# Matching a wanted volume per atom within a set of crystals of space group I4/mmm

Using VASP 6.6.1 with PBE, we calculate the volume per atom of 11 crystals of space group I4/mmm one at a time, until one reaches 14.3 Å³ within 0.9 Å³.

For every candidate the mean atomic mass is known in advance, as listed below.

```
candidate  mean atomic mass (u)
AlClF2                    25.11
Ba4Sb2N                  115.26
ZnH5                      11.74
MgIr2H2                   82.15
AsP2                      45.62
HfO3                      56.62
Al2Ru                     51.68
Zn2HO4                    27.97
Zr2SeS2                   65.11
TlPb2                    206.26
CaBe3                     16.78
```

To choose among the candidates, we use a trend seen in earlier results for crystals of space group I4/mmm: those with a higher mean atomic mass mostly show a larger volume per atom.

We begin with ZnH5, which gives 11.7 Å³. We are below the target, and a crystal with a higher mean atomic mass comes next: AlClF2, at 25.11 u. Its result is 18.0 Å³. From a linear estimate based on the last two runs, the target should lie at a mean atomic mass near 17.26 u. The closest candidate left is CaBe3, with 16.78 u. Its result is 13.8 Å³. The result lies within the tolerance, which makes this the crystal sought. No further candidates need to be checked.